For CdS (rock salt), the density of states near the Fermi level should reach 0.21 states/eV per atom, within 0.01 states/eV per atom. The task is to find the share of Cd replaced by Hg at which this happens. Each run is an r2SCAN+rVV10 calculation in VASP. The calculations can only be done at 25, 50, 75 and 100 %.

The search begins at 75 %. Here the result is 0.30 states/eV per atom. This is too high. One result is not enough to tell which way to change the setting. I therefore tried 25 %, which gives 0.12 states/eV per atom. I drew a straight line through the last two results. It meets the target at about 50 %. The nearest setting is 50 %, which gives 0.21 states/eV per atom. This is within the tolerance. The search is complete.